We run the unnamed code with PBEsol on SiC (R3m) and change the biaxial strain in the (11-20) plane until the volume per atom lands on 10.515 Å³, within 0.030 Å³. The runs are limited to -2, -1, 0, +1 and +2 %, and nothing in between.

We start at +2 % and get 10.688 Å³. Right now we are too high. Here the physics helps: stretching a crystal usually gives it more volume. That points us to 0 %, which gives 10.335 Å³.

A straight line through the last two runs hits the target at about +1.0 %. The nearest setting we can use is +1 %, and it gives 10.509 Å³. That falls inside the tolerance around the target, and we are done after three runs.